Which of 11 crystals that contain copper has a volume per atom of 25.8 Å³ within 0.6 Å³? Candidates calculated in turn with PBE+D3(BJ) using VASP. Known mean atomic mass for all candidates:

| candidate | mean atomic mass (u) |
|---|---|
| CuO (C2/c) | 40 |
| CuI (P-3m1) | 95 |
| SrCu2Sb2 (P4/nmm) | 92 |
| CuPd (CsCl type) | 85 |
| CuCl (zinc blende) | 49 |
| TaCuF3 (cubic perovskite) | 60 |
| CuO (CsCl type) | 40 |
| CuI (zinc blende) | 95 |
| CuO2 (P4/mmm) | 32 |
| CuTe (Pmmn) | 96 |
| CuCl (wurtzite) | 49 |

Previous results for crystals that contain copper: higher mean atomic mass, mostly larger volume per atom. Used to order the candidates.

TaCuF3 first. Result 14.6 Å³. Below target, so higher mean atomic mass next: CuI (P-3m1), mean atomic mass 95 u, gives 25.6 Å³. This is the crystal sought. Search closed.